Calculations with PBEsol in the unnamed plane-wave code search 10 crystals of space group C2/m for a formation energy of -1.022 eV/atom, within 0.080 eV/atom. One candidate is calculated at a time. For each candidate, the mean nearest-neighbour distance was calculated earlier. These values appear below.

```
candidate   mean nearest-neighbour distance (Å)
Sc2AlIn2N5                                2.172
NiCuAg2Sn4                                2.610
Mg4NiO5                                   2.083
Zn6Se5S                                   2.567
HfW2SnSe8                                 2.562
In4PIO4                                   2.275
MgP2O6                                    1.585
Si3SnO8                                   1.806
TiMo2SnSe8                                2.542
LiNb2AgTe6                                2.780
```

Earlier results for crystals of space group C2/m show that those with a larger mean nearest-neighbour distance mostly have a higher formation energy. This trend guided the choice of candidates. The first calculation, for TiMo2SnSe8, gives -0.559 eV/atom. The result is too high. The next crystal, In4PIO4, has a smaller mean nearest-neighbour distance of 2.275 Å. It yields -0.985 eV/atom. This crystal is the one sought. The search needed two runs in total.